We have 16 films with (110) faces and want one with an ionisation energy of 4.676 eV, give or take 0.100 eV. Each candidate gets its own PBEsol calculation in VASP. Earlier work has calculated the band gap for all candidates. The table lists them.

| candidate | crystal structure | film | band gap (eV) |
|---|---|---|---|
| CdS(110) | zinc blende | 4.2 Å | 2.09 |
| NaI(110) | rock salt | 4.5 Å | 3.49 |
| SnC(110) | zinc blende | 5.3 Å, H-capped | 2.24 |
| BaZnF4(110) | Cmc2_1 | 8.0 Å | 4.48 |
| GaCuSe2(110) | I-42d | 9.9 Å | 1.02 |
| Sn(110) | diamond | 6.9 Å, H-capped | 0.78 |
| Mg3ZnO4(110) | P4/mmm | 8.5 Å | 2.42 |
| YInP2(110) | – | 8 Å, Y at the surface | 0.51 |
| Cs2SnCl6(110) | Fm-3m | 3.7 Å | 3.14 |
| PbSnS2(110) | P4/mmm | 8.8 Å | 0.20 |
| LaVN2F2(110) | Imma | 10.7 Å | 1.46 |
| InSb(110) | zinc blende | 18.4 Å | 0.35 |
| Mg3Zn2O5(110) | – | 7 Å, Zn at the surface | 0.94 |
| YScInN3(110) | I4mm | 7.0 Å | 0.86 |
| Sn2SeS3(110) | Imm2 | 15.7 Å | 0.51 |
| SnS2(110) | I-42d | 8.1 Å | 1.62 |

Among films with (110) faces, a larger band gap mostly goes with a higher ionisation energy, according to earlier results. The search uses this to pick its next candidate.

The search starts with CdS(110). Its ionisation energy is 5.963 eV.

Since the value lies above the target, we choose InSb(110) for its smaller band gap, 0.35 eV. Its result is 4.514 eV.

That is too low, so we pick a crystal with a larger band gap: YInP2(110), with 0.51 eV. It gives 4.455 eV.

Against expectation, YInP2(110) takes the result further from the target. The band gap clearly does not settle everything, and the search goes on. To raise the value, we try Sn(110), with a band gap of 0.78 eV, which is larger. It returns 4.628 eV.

This crystal fits the target, and the search finishes after four runs.